Problem: which of 11 crystals of space group P31m has a minimum direct gap of 1.89 eV, within 0.05 eV? The minimum direct gap is calculated with r2SCAN in GPAW, one candidate at a time.

Earlier calculations give the following values of formation energy for the candidates.

| candidate | formation energy (eV/atom) |
|---|---|
| Ca6Sb3Br2Cl | −1.660 |
| Mg5ZnTe6 | −0.970 |
| Zn6Te5S | −0.620 |
| GeSn6C5 | 0.691 |
| Ca6As3Br2Cl | −1.830 |
| Zn6Te5Se | −0.607 |
| Si6GeC5 | −0.031 |
| Ca6Bi3Br2Cl | −1.543 |
| SiSn5C6 | 0.544 |
| Ca6P3Br2Cl | −1.827 |
| ZnBe5Cd3Hg3S12 | −0.736 |

Since earlier results for crystals of space group P31m mostly pair a higher formation energy with a smaller minimum direct gap, this trend directs the search.

For SiSn5C6, the first candidate, the calculation gives 1.75 eV. Below the target: a lower formation energy is needed, and Si6GeC5, at −0.031 eV/atom, gives 1.88 eV. Here the crystal meets the target of 1.89 eV, and no further candidates need checking.